Pressure as a route to a target band gap in SnPbO3 (cubic perovskite)

Which pressure gives SnPbO3 (cubic perovskite) a band gap of 3.437 eV, within 0.030 eV, is determined here by calculations with HSE06@PBE in GPAW. The structures used here had been relaxed beforehand with PBEsol. Runs could be performed at 0, 3, 6 and 9 GPa and at no other settings.

The search begins at 0 GPa, which gives 3.082 eV.

With the first run placed at the extreme end of the range and its result too low, the search could only move in one direction. 3 GPa was therefore tried next, giving 3.270 eV.

Drawing a straight line through the last two results puts the target near 5.7 GPa, so the next run is at 6 GPa, the closest setting available. It gives 3.445 eV.

Since this is within the tolerance of the target value, the search was complete after three runs.